The task is to find, among 12 crystals of space group Cmmm, a crystal whose band gap is 1.73 eV within 0.10 eV. The calculations use vdW-DF-cx in SIESTA. They are done one candidate at a time.

Earlier calculations give the mean nearest-neighbour distance of each candidate. The table lists these values.

| candidate | mean nearest-neighbour distance (Å) |
|---|---|
| LiLa4CuO8 | 2.133 |
| GaAgO2 | 1.988 |
| SnSiO4 | 1.855 |
| LiGaO2 | 1.892 |
| KAl2TlH8 | 1.915 |
| MgCoF4 | 2.016 |
| GaCuO2 | 1.929 |
| ZrSiO4 | 1.864 |
| ZrTiSi2 | 2.644 |
| SiGeO4 | 1.822 |
| GeSnO4 | 1.954 |
| TaNbAl6 | 2.719 |

We know something from earlier results. In crystals of space group Cmmm, the band gap is mostly smaller when the mean nearest-neighbour distance is larger. The search uses this.

The first candidate is SiGeO4. Its band gap comes out as 2.46 eV.

The result is too high. MgCoF4 has a larger mean nearest-neighbour distance, namely 2.016 Å. It comes out at 0.15 eV.

Linear estimate from the last two results: mean nearest-neighbour distance about 1.883 Å. Closest remaining candidate LiGaO2 (1.892 Å) gives 2.67 eV.

Drawing a straight line through the last two results gives about 1.938 Å for the mean nearest-neighbour distance. Of those left, GaCuO2 (1.929 Å) is nearest: 0.00 eV.

We are below the target. We pick a crystal with a smaller mean nearest-neighbour distance. That is KAl2TlH8, with 1.915 Å, and it gives 1.70 eV.

The target was 1.73 eV. This crystal meets it, so the search stops here.